At which share of W replaced by Mo does the lattice parameter c of WO3 (P6/mmm) come to 3.7933 Å, within 0.0006 Å? This is answered by PET-OMAD-S calculations carried out in UPET. Results can be obtained at 0, 33.3, 66.7 and 100 % and at no intermediate or additional settings.

Starting at 33.3 %, the result is 3.8024 Å.
The value is too high. To find which way to go, a run at 0 % is made, giving 3.8062 Å.
The last step went the wrong way, so 100 %, on the other side, is tried next. It gives 3.7932 Å.
The target of 3.7933 Å is thus met within the tolerance, and the search is concluded after three runs.